The question is which of 11 crystals of space group R3m reaches an elastic constant C11 of 126.8 GPa, with a tolerance of 4.0 GPa. optB88-vdW calculations in SIESTA 5.4.2 test one candidate at a time.

Earlier calculations give the mean nearest-neighbour distance of each candidate, as listed below.

```
candidate  mean nearest-neighbour distance (Å)
GaBAsP                                  2.1283
PdPtS2                                  2.3543
Al2SeS                                  2.4227
ZnTe                                    2.6613
AlBP2                                   2.1126
InBSbP                                  2.2266
GaInSbP                                 2.5283
GaBN2                                   1.6684
ZnSe                                    2.4723
Zn4TeSe3                                2.4917
In2SeS                                  2.6460
```

Earlier results for crystals of space group R3m show that those with a larger mean nearest-neighbour distance mostly have a lower elastic constant C11, and this guides the choice. Calculated first, GaInSbP gives an elastic constant C11 of 95.6 GPa. The result is too low. Next is ZnSe, whose mean nearest-neighbour distance is smaller at 2.4723 Å, and it gives 99.2 GPa. That is too low, so a crystal with a smaller mean nearest-neighbour distance comes next: PdPtS2, with 2.3543 Å. It gives 128.8 GPa. This crystal is the one that was looked for, so the search ends here.